The target is a band gap of 2.118 eV, with a tolerance of 0.100 eV. There are 11 crystals that contain hafnium to choose from. We calculate them one at a time, with optB88-vdW in CP2K.

Each candidate has a known mean atomic mass. The following table lists them.

| candidate | structure | mean atomic mass (u) |
|---|---|---|
| HfNCl | R-3m | 76 |
| Hf6AlSiC4 | P-6m2 | 98 |
| HfSnO4 | Cmmm | 60 |
| ZrHfBr3Cl5 | P1 | 69 |
| HfSi | Pnma | 103 |
| HfSnSe4 | P-3m1 | 102 |
| HfMoN2 | P-6m2 | 76 |
| Hf2SiGe | C2/m | 114 |
| HfO2 | I4_1/amd | 70 |
| HfSiC2 | P6_3mc | 58 |
| Hf2CN4 | P-3m1 | 61 |

Earlier results for crystals that contain hafnium show a trend. Those with a higher mean atomic mass mostly have a smaller band gap. We use this to guide our choice.

Let us begin with Hf6AlSiC4. Its band gap is 0.000 eV. The target is higher than this. We move to a crystal with a lower mean atomic mass. That is ZrHfBr3Cl5, at 69 u. The result is 2.945 eV. The target is lower than this. We move to a crystal with a higher mean atomic mass. That is HfNCl, at 76 u. The result is 2.200 eV. The result for HfNCl is 2.200 eV. That lies within the tolerance. The search ends here.